At which biaxial strain in the (0001) plane does the density of Mg3Al2O6 (R3m) come to 3.169 g/cm³, within 0.007 g/cm³? We answer this with PET-MAD-S 1.6 calculations in UPET. We can run the calculation at -1.6, -0.8, 0, +0.8 and +1.6 %, and at no other setting.

A run at 0 % comes first. It returns 3.219 g/cm³. The value so far is too high. We know that stretching a crystal usually lowers its density. The next setting is therefore +0.8 %. It gives 3.184 g/cm³.

Right direction, too small a step. The next run goes further, to +1.6 %. It returns 3.150 g/cm³. Setting +0.8 % and setting +1.6 % sit next to each other. Their results enclose 3.169 g/cm³. Neither is within the tolerance. We report +0.8 %, which gives 3.184 g/cm³. The target would be reached at about +1.15 % by linear interpolation.